We look for the biaxial strain in the (010) plane that brings the effective electron mass of SeBr (Aea2) to 0.63 mₑ, with a tolerance of 0.01 mₑ. Each run uses rev-vdW-DF2 in CP2K. For this task, you pick your runs from -0.8, 0, +0.8 and +1.6 % and from nothing else.

Run one uses 0 % and returns 0.67 mₑ. The value is above the target. A single run gives no direction, so you try +1.6 % next and get 0.75 mₑ.

The last two runs, joined by a straight line, suggest about -0.80 %. The closest available choice is -0.8 %, and it yields 0.63 mₑ. With this result the search is complete.